Goal: find the biaxial strain in the (001) plane at which GeN2 (Pa-3) has an electronic permittivity of 7.722 (±0.010). All runs used PBEsol in the unnamed plane-wave code. Runs are only available at 0, +0.5, +1 and +1.5 %.

Starting at 0 %: 7.429.

Since the starting run used an extreme setting and fell short, everything left lies on one side of it. +0.5 % is next and gives 7.524.

The last two runs, joined by a straight line, put the target near +1.54 %. The closest available, +1.5 %, gives 7.724.

This is within the tolerance, and the search is done.